For AlN (wurtzite), the density is to be brought to 3.239 g/cm³ within 0.006 g/cm³ by choosing the pressure. Runs use PBE in VASP. Runs are possible only at 0, 2, 4 and 8 GPa.

The search begins at 0 GPa, which gives 3.203 g/cm³. The value so far is too low. Since pressure raises the density, the next setting is 2 GPa, on the side this points to. It gives 3.236 g/cm³. The result is within the tolerance. The search is complete after two runs.